Selecting from crystals that contain tin by maximum zone-centre phonon frequency without LO shift

The maximum zone-centre phonon frequency without LO shift should be 298 cm⁻¹, within 20 cm⁻¹. Candidates: 9 crystals that contain tin, calculated in turn with PET-OMat-S in UPET 0.3.1. The candidates and their mean nearest-neighbour distances, as found in earlier calculations, are as follows.

<table>
<tr><th>candidate</th><th>structure</th><th>mean nearest-neighbour distance (Å)</th></tr>
<tr><td>Cd2SiSnP4</td><td>I-4</td><td>2.3869</td></tr>
<tr><td>VSn3O8</td><td>P2</td><td>2.0083</td></tr>
<tr><td>Zn2Sn2As3P</td><td>C2</td><td>2.4793</td></tr>
<tr><td>Sn4PbSe5</td><td>I4/mmm</td><td>3.0079</td></tr>
<tr><td>ZnPt6Sn</td><td>P4/mmm</td><td>2.7929</td></tr>
<tr><td>TiZnSn</td><td>P6_3/mmc</td><td>2.7565</td></tr>
<tr><td>Si3Ge2SnN8</td><td>C2</td><td>1.7812</td></tr>
<tr><td>Cd3SnS4</td><td>Cmmm</td><td>2.7630</td></tr>
<tr><td>Si11Sn</td><td>R3</td><td>2.3816</td></tr>
</table>

Among crystals that contain tin, a larger mean nearest-neighbour distance has mostly gone with a lower maximum zone-centre phonon frequency without LO shift in earlier results. The search uses this to pick candidates. Run 1, ZnPt6Sn: 179 cm⁻¹. The result is too low. Moving to a smaller mean nearest-neighbour distance, Zn2Sn2As3P at 2.4793 Å gives 305 cm⁻¹. The result is close enough to 298 cm⁻¹, and the search ends with this crystal.